Which of 11 crystals of space group P4mm has a band gap of 2.413 eV, within 0.200 eV? The band gap was calculated with HSE06@PBE in GPAW 26.7.0, one candidate at a time. The crystal structures were relaxed beforehand with r2SCAN+rVV10, a different method from the one used for the values here. We already know the mean atomic mass for all candidates, as shown below.

| candidate | mean atomic mass (u) |
|---|---|
| MgSn5O6 | 59 |
| Sr2GeSnF8 | 43 |
| ZnCdSn2O4 | 60 |
| MgZnSn2O4 | 49 |
| ZnSn3O4 | 61 |
| GeSnS2 | 64 |
| MgSn5S6 | 68 |
| Ba2GeSnF8 | 51 |
| CdPbO2 | 88 |
| ZnPbO2 | 76 |
| Ca2GeSnF8 | 35 |

Among crystals of space group P4mm, a higher mean atomic mass has mostly gone with a smaller band gap in earlier results, and the search uses this. The first candidate is GeSnS2, whose band gap comes out at 0.645 eV. The result lies below the target. We therefore moved to a lower mean atomic mass and tried MgZnSn2O4 (49 u), which gives 1.929 eV. A linear estimate from the last two results points to a mean atomic mass near 43 u. The closest remaining candidate is Sr2GeSnF8, at 43 u, which yields 4.608 eV. Result: none. Judging by the results so far and the search rule, the mean atomic mass of the wanted crystal should be between 43 u and 49 u. No candidate left to try has a mean atomic mass in that range. The best result, 1.929 eV, belongs to MgZnSn2O4.